# Finding the biaxial strain in the (0001) plane at which HfS2 (CdI2 type) reaches a target volume per atom

For HfS2 (CdI2 type), which biaxial strain in the (0001) plane brings the volume per atom to 20.032 Å³, within 0.070 Å³? We calculate it with LDA, using GPAW 26.7.0. The settings we can actually compute are -2, -1, 0, +1 and +2 %, and no others.

Run one, at +2 %: 21.363 Å³. The value so far is too high. Since stretching a crystal usually gives it more volume, the next setting to try is +1 %, and it gives 21.029 Å³.

Drawing a line through the last two points puts the target near −2.0 %. We take −2 %, the closest option, and get 20.000 Å³. That is inside the tolerance. No further runs are needed.